Which of 11 crystals of space group P4mm has a Fermi velocity of 2.7 ×10⁵ m/s, within 0.1 ×10⁵ m/s? I calculated the Fermi velocity with rev-vdW-DF2 in VASP 6.6.1, one candidate at a time. The table below lists the mean nearest-neighbour distance of each candidate, taken from earlier calculations.

<table>
<tr><th>candidate</th><th>mean nearest-neighbour distance (Å)</th></tr>
<tr><td>Mn2TeSe</td><td>2.423</td></tr>
<tr><td>MnGeO2</td><td>2.001</td></tr>
<tr><td>InAuO2</td><td>2.213</td></tr>
<tr><td>Co2SeS</td><td>2.203</td></tr>
<tr><td>ZnSnTe2</td><td>2.839</td></tr>
<tr><td>ZnSnS2</td><td>2.510</td></tr>
<tr><td>InFePBr</td><td>2.565</td></tr>
<tr><td>InFePI</td><td>2.567</td></tr>
<tr><td>ZnGeS2</td><td>2.440</td></tr>
<tr><td>CuAgSn2</td><td>2.818</td></tr>
<tr><td>ZnSnSe2</td><td>2.636</td></tr>
</table>

I relied on a trend seen in earlier results for crystals of space group P4mm: where the mean nearest-neighbour distance is larger, the Fermi velocity is mostly higher as well.

The first candidate is InAuO2, and its Fermi velocity comes out as 2.2 ×10⁵ m/s. The result lies below the target, so the next candidate was Mn2TeSe, with a larger mean nearest-neighbour distance of 2.423 Å. Its result is 2.7 ×10⁵ m/s. This crystal is the one I was looking for.